The question here is which strain along [0001] under uniaxial stress sets the density of ScAlGa2O6 (R3) to 5.152 g/cm³, within 0.007 g/cm³, and we answer it with PBEsol calculations in VASP 6.6.1. Only the settings -2.4, -1.2, 0, +1.2 and +2.4 % are open to calculation.

We start at +2.4 % and obtain 5.117 g/cm³. The current result is too low. It is known that stretching a crystal usually lowers its density. The search accordingly steps to +1.2 %, where the value becomes 5.152 g/cm³. This value, 5.152 g/cm³ at +1.2 %, falls within the tolerance, so two runs suffice to reach 5.152 g/cm³.